For SiGe (wurtzite), the thickness of a hydrogen-capped film with (10-10) faces was sought at which the minimum direct gap equals 1.00 eV, within 0.02 eV. The answer was obtained from PBEsol calculations in GPAW. No runs can be made at settings other than 6.8, 10.2, 13.6 and 16.9 Å.

A value of 0.61 eV was obtained from the first run, at 13.6 Å. Too low a value was obtained, and one run does not show which way to go. A second run at 16.9 Å gave 0.54 eV. Since the value moved away from the target, a run on the other side at 6.8 Å followed and gave 0.99 eV. This agrees with the target of 1.00 eV within the tolerance. In total, three runs were made.